This section finds, by DD-RSH-CAM calculations in VASP 6.6.1, the strain along [0001] under uniaxial stress at which the band gap of ZnTe (P6_422) comes within 0.01 eV of 1.32 eV. The crystal structures were relaxed beforehand with HSE06. Calculations are available only at 0, +0.75, +1.5 and +2.25 %.

The search begins at +1.5 % with a result of 1.42 eV.

The value exceeds the target. One run does not show which way to go, so the next is at 0 %, giving 1.32 eV.

This is within the tolerance of the target, and the search ends.